For HfSnSe2S2 (C2), the volume per atom depends on the share of S replaced by Te. Using PET-OMat-S in UPET, we search for the share of S replaced by Te that gives 37.84 Å³, within 0.20 Å³. Consider only 0, 25, 50, 75 and 100 %, since runs at any other setting are not possible here.

The run at 0 % returns 32.93 Å³. The first value is too low, and it was obtained at an end of the range. Only one direction is left. Setting 25 % gives 34.44 Å³. A linear estimate based on the last two runs gives about 81 %. At 75 %, the nearest available setting, the result is 36.83 Å³. A straight line through the last two runs reaches the target at about 96 %. The nearest available setting is 100 %, which gives 37.84 Å³. The result is within the tolerance of the target value, so no further run is needed. The search took four runs.